Let's find, for ZrN (rock salt), the biaxial strain in the (001) plane at which the Fermi velocity is 9.87 ×10⁵ m/s, allowing 0.02 ×10⁵ m/s either way. The calculations are done with PBEsol in VASP 6.6.1. The runs available to us cover 0, +0.8, +1.6 and +2.4 %, and nothing in between.

Starting with 0 %, the result is 10.30 ×10⁵ m/s. Look at where we started: an end of the range, and the value was already too high. Only one direction is left, so we go to +1.6 %, which gives 9.99 ×10⁵ m/s. Drawing a straight line through these two points, the target falls at roughly +2.22 %. We go to +2.4 %, the closest setting we can use, and get 9.86 ×10⁵ m/s. Close enough to 9.87 ×10⁵ m/s, and the search ends after three runs.